**Identifying a crystal with the required bulk modulus among crystals that contain tellurium**

The aim is to identify which of 13 crystals that contain tellurium has a bulk modulus of 54.49 GPa, within 0.70 GPa. The bulk modulus is calculated for one candidate at a time, using PBE+D3(BJ) in VASP. The following table gives the volume per atom of each candidate, taken from previous calculations.

```
candidate    structure  volume per atom (Å³)
Al2TeSe            R3m                27.390
Bi2Te2Se           R3m                31.648
ZrHf2TeSeS4         Cm                23.850
GaIn3Te4          P3m1                33.978
ZrSnTe4          P-3m1                29.890
Bi2Te2Se          R-3m                31.705
Ti2Te3Se          P3m1                24.795
LaAlTe3           P3m1                34.739
Mg3Te2Se          P3m1                30.421
Ga3InTe2Se2       P3m1                28.489
W2TeSe3         Pmc2_1                21.040
Bi2Te2ICl         P3m1                34.785
BiPTe2S            R3m                26.032
```

Previous calculations on crystals that contain tellurium show a tendency for the bulk modulus to be lower when the volume per atom is larger. This tendency informs the choice of the next candidate.

The first candidate is ZrSnTe4, whose bulk modulus comes out as 33.34 GPa. This is too low, so a crystal with a smaller volume per atom is chosen next: W2TeSe3, with a volume per atom of 21.040 Å³. It gives 54.46 GPa. This crystal meets the criterion, and no further candidates need to be examined.